Question: what strain along [010] under uniaxial stress gives Li2BeSiO4 (Pc) a minimum direct gap of 6.22 eV, within 0.01 eV? The runs below use PBEsol as implemented in Quantum ESPRESSO. I can run calculations only at the following settings: 0, +0.75, +1.5 and +2.25 %.

Run one, at 0 %: 6.26 eV. My first run used the setting at one end of the range, and its result came out too high. That leaves only settings on one side, so I ran +0.75 % next, which gives 6.22 eV. This meets the target within the tolerance, which ends the search after two runs.